## Finding a target band gap among crystals that contain aluminium

Search among 14 crystals that contain aluminium for a band gap of 1.46 eV, tolerance 0.06 eV. Each candidate run separately with PBEsol+D3(BJ) in GPAW 26.7.0. Crystal structures: relaxed with r2SCAN first. The values here were calculated on those.

Mean atomic mass is already known for every candidate. Listed below.

```json
[
  {"candidate": "SrAlGe", "structure": "P-6m2", "mean atomic mass (u)": 62.41},
  {"candidate": "LiAlAg2", "structure": "Heusler", "mean atomic mass (u)": 62.42},
  {"candidate": "LaAl2BiO6", "structure": "P4/nbm", "mean atomic mass (u)": 49.78},
  {"candidate": "Al4GaP5", "structure": "I-4", "mean atomic mass (u)": 33.25},
  {"candidate": "AlGaBi2", "structure": "I-42d", "mean atomic mass (u)": 128.67},
  {"candidate": "Al6SbAsP4", "structure": "C222", "mean atomic mass (u)": 40.21},
  {"candidate": "AlAgTe2", "structure": "P-4m2", "mean atomic mass (u)": 97.51},
  {"candidate": "AlIn2Bi3", "structure": "P3m1", "mean atomic mass (u)": 147.26},
  {"candidate": "AlIn3Sb2P2", "structure": "C2", "mean atomic mass (u)": 84.61},
  {"candidate": "AlInAs2", "structure": "Cm", "mean atomic mass (u)": 72.91},
  {"candidate": "AlGaIn2S5O", "structure": "Cm", "mean atomic mass (u)": 50.26},
  {"candidate": "AlBAs2", "structure": "I2_12_12_1", "mean atomic mass (u)": 46.91},
  {"candidate": "GaAlAs2", "structure": "I-42d", "mean atomic mass (u)": 61.64},
  {"candidate": "AlIn2P3", "structure": "P3m1", "mean atomic mass (u)": 58.26}
]
```

Among crystals that contain aluminium, earlier results link a higher mean atomic mass to a smaller band gap in most cases. The choice follows this.

AlAgTe2 first. Result: 0.53 eV. This is below the target, so a crystal with a lower mean atomic mass is next: AlIn2P3, with 58.26 u. It gives 1.11 eV. Linear estimate for mean atomic mass: 34.57 u. Al4GaP5 is closest among those left, with 33.25 u. Value 1.47 eV. This is the one. We stop here.